To find a band gap of 1.53 eV, within 0.10 eV, among 10 crystals of three elements, I ran revPBE+D3(BJ) calculations in Quantum ESPRESSO 7.5 for one candidate after another. Structural relaxation was carried out separately, with PBE, prior to these calculations.

The mean atomic mass is already known for all candidates:

| candidate | mean atomic mass (u) |
|---|---|
| In3As2P (I-4m2) | 87.5 |
| Mg2SeS (P3m1) | 39.9 |
| Ga3Sb2As (P3m1) | 87.9 |
| MgZnO2 (P-6m2) | 30.4 |
| AlBiO3 (Pmm2) | 56.8 |
| Li3SeS2 (P4/mmm) | 27.3 |
| Al3As2P (I-4m2) | 43.6 |
| MgSb2O6 (P4_2/mnm) | 40.4 |
| SiGeO4 (P6_3) | 27.5 |
| Ga3As2P (I-4m2) | 65.0 |

For crystals of three elements, previous results indicate that the mean atomic mass and the band gap tend to move in opposite directions: where the mean atomic mass is higher, the band gap is mostly smaller. This informs the order of candidates.

The calculation for MgSb2O6, the first candidate, gives 1.17 eV.

The value is too low. Moving to a lower mean atomic mass, the next candidate was MgZnO2, with 30.4 u, and it gave 1.44 eV.

This is close enough: MgZnO2 gives 1.44 eV, so no further candidates were calculated.